# Locating the strain along [100] under uniaxial stress at which SiGeO4 (Cmmm) reaches the wanted mean nearest-neighbour distance

We look for the strain along [100] under uniaxial stress that gives SiGeO4 (Cmmm) a mean nearest-neighbour distance of 1.807 Å, to within 0.001 Å, using PET-MAD-S 1.6+D3(BJ) in UPET. We can run the calculations only at -1.5, -0.75, 0, +0.75 and +1.5 %.

At 0 % the calculation returns 1.800 Å. We know that stretching a crystal usually moves its atoms apart. With the value too low, the next setting is +0.75 %, and it returns 1.804 Å.

The linear estimate from the last two runs points to +1.31 %. We run at +1.5 %, the closest setting we have, and get 1.807 Å. This meets the target of 1.807 Å, so no further runs are needed.

Below, every run from this note appears in the order of execution.

| strain (%) | mean nearest-neighbour distance (Å) |
|---|---|
| 0 | 1.800 |
| 0.75 | 1.804 |
| 1.5 | 1.807 |